My aim was to find a crystal among 14 crystals of space group Cm with a band gap of 0.85 eV, allowing a deviation of 0.03 eV. Each candidate was calculated separately with rev-vdW-DF2 in Quantum ESPRESSO. For each candidate, the volume per atom is known from earlier calculations, as shown in the following table.

```
candidate   volume per atom (Å³)
GaB3AsN3                  12.190
Sb4Te5Se                  31.815
Hf2TeSeS2                 24.974
Hf2WTe3S3                 23.946
B3PN2                      9.686
WMoTeS3                   19.934
GaIn5Se4S2                27.982
Mg2CdGeS4                 19.023
W2Se3S                    20.066
NbWTe4                    26.033
ZrHf2Se5S                 24.783
Mo4Se5S3                  19.620
Mo4Te5Se2S                23.378
PbTe3S                    31.840
```

My choice was guided by a trend in earlier results for crystals of space group Cm: those with a larger volume per atom mostly have a smaller band gap.

I started with Sb4Te5Se, which gave 0.00 eV. The value was too low. I therefore picked Mg2CdGeS4, with a smaller volume per atom of 19.023 Å³, and got 0.00 eV. To bring the result up, I went to B3PN2, which has a smaller volume per atom (9.686 Å³). Its result was 0.83 eV. So this is the crystal I was searching for, and I stopped at this point.